Which of the 10 crystals that contain tellurium reaches a formation energy of -0.19 eV/atom, within 0.04 eV/atom? We answer this by calculating candidates one at a time with SCAN in GPAW 26.7.0. To guide the choice, the table gives the mean atomic mass of every candidate, which we already have.

```
candidate    structure  mean atomic mass (u)
TaTe4           P4/mcc                138.27
GeTe               R3m                100.11
ScAgTeS           Pmm2                 78.12
Cd3TeSe2         I-4m2                103.80
YAgTeS            Pmm2                 89.11
Zn4TeSeS2        P-42m                 66.53
GeTe         rock salt                100.11
Cd2TeSe           P3m1                107.85
HgTe       zinc blende                164.09
Zn3TeSe2         I-4m2                 80.28
```

Within crystals that contain tellurium, earlier results link a higher mean atomic mass to a higher formation energy in most cases. This relation shapes the choice of candidates. For the first candidate, TaTe4, the result is -0.25 eV/atom. Too low. We therefore moved to a higher mean atomic mass and took HgTe, with 164.09 u. It yields -0.19 eV/atom. The result lies close enough to -0.19 eV/atom, which makes this crystal the one we wanted. The search ended after two runs.